Biaxial strain in the (010) plane as a control on the density of TiW (Cmmm)

Using EAM in LAMMPS, we look for the biaxial strain in the (010) plane that brings the density of TiW (Cmmm) to 11.235 g/cm³, allowing a tolerance of 0.020 g/cm³. No settings other than -0.8, 0, +0.8 and +1.6 % were considered in the runs.

Starting at -0.8 %, the result is 11.582 g/cm³. The current value is too high, and the physics offers a clear guide here: stretching a crystal usually lowers its density. Following this, the search turns to +0.8 %, where the value is 11.338 g/cm³. From a linear estimate based on the last two runs, the target should lie near +1.48 %. A run at the nearest available setting, +1.6 %, gives 11.224 g/cm³. This meets the target of 11.235 g/cm³ within the tolerance, which concludes the search after three runs.